In this exercise, the strain along [0001] under uniaxial stress is varied until the uniaxial stress of NbW2Mo3Se6S6 (P-62m) lies within 0.2 GPa of 1.3 GPa. The uniaxial stress is calculated with rev-vdW-DF2 in VASP. Keep in mind that calculations are possible at -3, -1.5, +1.5 and +3 % only.

The search begins at -3 %, which gives -2.1 GPa. So far the result is too low, and it is known that more stretching needs more tensile stress. The search therefore continues with -1.5 % and obtains -0.9 GPa. Next, a linear estimate from the last two runs gives about +1.2 %, so the run is made at +1.5 %. It gives 0.7 GPa. Drawing a straight line through the last two results gives an estimate of about +2.6 %. We run at +3 %, the nearest available setting, and get 1.2 GPa. That is close enough to 1.3 GPa to lie within the tolerance, so the search stops after four runs.